At which pressure does the mean nearest-neighbour distance of LaYO3 (P3m1) come to 2.312 Å, within 0.002 Å? This was determined from PET-OMat-S calculations performed in UPET. Runs are available at 0, 2.5, 5, 7.5 and 10 GPa and at no other settings.

We began at 10 GPa, which yielded 2.291 Å. It is known that pressure usually brings the atoms closer together. With the current value too low, the search moved to 7.5 GPa, where the result was 2.301 Å. A straight line through the last two points reaches the target at about 4.8 GPa. The nearest available setting is 5 GPa, which gave 2.311 Å. The result is within the tolerance, and no further runs were needed. In total the search took three runs.